Among 13 crystals that contain tellurium, which one reaches a formation energy of -1.231 eV/atom, within 0.040 eV/atom? Candidates are calculated one by one with r2SCAN in GPAW 26.7.0.

The mean atomic mass is already known for every candidate, as listed below.

<table>
<tr><th>candidate</th><th>mean atomic mass (u)</th></tr>
<tr><td>BiTe (P6_3/mmc)</td><td>168</td></tr>
<tr><td>Ge6SnPbTe8 (Cm)</td><td>111</td></tr>
<tr><td>Hg3Te2Se (I-4m2)</td><td>156</td></tr>
<tr><td>MgZn4CdTe6 (Cm)</td><td>97</td></tr>
<tr><td>NaTeHO4 (P2_1/c)</td><td>31</td></tr>
<tr><td>ZnIn2Te4 (I-4)</td><td>115</td></tr>
<tr><td>Au3PTe4 (I-42m)</td><td>142</td></tr>
<tr><td>BaTiTe3 (P3m1)</td><td>114</td></tr>
<tr><td>Zn2BeHg3Te6 (Cm)</td><td>126</td></tr>
<tr><td>Pb6Te2SeS3 (C2/m)</td><td>139</td></tr>
<tr><td>AlGaTe2 (I4/mcm)</td><td>88</td></tr>
<tr><td>ZnCd2Hg3Te6 (P3m1)</td><td>138</td></tr>
<tr><td>GeSnTe2 (Imma)</td><td>112</td></tr>
</table>

Among crystals that contain tellurium, a higher mean atomic mass mostly goes with a higher formation energy, at least in earlier results. That is a useful guide here.

The first candidate is Au3PTe4, and its formation energy comes out as 0.050 eV/atom. Since the result is above the target, I picked NaTeHO4, with a lower mean atomic mass of 31 u, and got -1.212 eV/atom. With that, the search is over, since this crystal meets the target within tolerance.